At which biaxial strain in the (001) plane does the band gap of Si5SnC6 (Cm) reach 0.79 eV, within 0.02 eV? We answer this with PBEsol calculations in VASP. We can run calculations only at -1.2, 0, +1.2 and +2.4 %.

The search begins at +1.2 %, with a result of 0.94 eV. The value lies above the target. A single run gives no direction, so we try +2.4 % next and obtain 1.01 eV. From a linear estimate on the last two points, the target lies at about −1.4 %. The run at the nearest setting, −1.2 %, gives 0.65 eV. The last two runs, joined by a straight line, point to roughly +0.2 %. At 0 %, the nearest available setting, the result is 0.80 eV. The run at 0 % gives 0.80 eV, which meets the target of 0.79 eV. The search takes four runs.

For reference, the following table lists the runs described above in chronological order.

| strain (%) | band gap (eV) |
|---|---|
| 1.2 | 0.94 |
| 2.4 | 1.01 |
| −1.2 | 0.65 |
| 0 | 0.80 |